# Screening crystals that contain sulfur by volume per atom

The goal here is to find, among 13 crystals that contain sulfur, a crystal with a volume per atom of 25.86 Å³, within 0.40 Å³. Each candidate is calculated separately with LDA in SIESTA.

Before the search begins, the mean atomic mass is known for every candidate. The table lists these values.

\begin{tabular}{lrr}
\hline
candidate & structure & mean atomic mass (u) \\
\hline
VPt2S6 & C2/m & 70 \\
Zr3HfS8 & P-43m & 59 \\
MgHg3Se2S2 & Cm & 106 \\
MoSnSe2S2 & P-6m2 & 73 \\
Cu2HgSiS4 & Pmn2\_1 & 61 \\
Ge3TeS2 & I4/mmm & 68 \\
ZnCd2SeS2 & P3m1 & 72 \\
Li2SeS & P6\_3mc & 31 \\
TaMoS4 & Cm & 68 \\
Mg3HgSe2S2 & P3m1 & 62 \\
Sr3PbS4 & Pm-3m & 75 \\
PbSnS2 & R-3m & 98 \\
PdAs2S6 & C2/m & 50 \\
\hline
\end{tabular}

For crystals that contain sulfur, a higher mean atomic mass has mostly gone together with a larger volume per atom in earlier results, and this helps us decide which candidate to try.

1. First, we calculate PbSnS2. The result is 24.47 Å³.
2. Since the result is below the target, we look for a higher mean atomic mass. MgHg3Se2S2, at 106 u, gives 25.81 Å³.

The search ends here, as this crystal matches what we were looking for.